## Reaching a chosen minimum direct gap in Al3GaO6 (R-3) by adjusting the strain along [0001] under uniaxial stress

Using GPAW at the PBE level, we search for the strain along [0001] under uniaxial stress that brings the minimum direct gap of Al3GaO6 (R-3) to 5.09 eV within 0.03 eV. Prior to these calculations, the geometries were relaxed using PBEsol. Runs are available at -3, -1.5, 0, +1.5 and +3 % and at no intermediate values.

Starting from 0 %, the result is 4.80 eV. Below target after one run, the search continues at +3 %, with a result of 4.36 eV. Following a straight line through the latest pair of runs points to roughly -2.0 %. The calculation at -1.5 % returns 4.99 eV. Still short of the target after a step in the right direction, the search continues at -3 %, yielding 5.07 eV. The result agrees with the target of 5.09 eV within the tolerance, and the search is complete.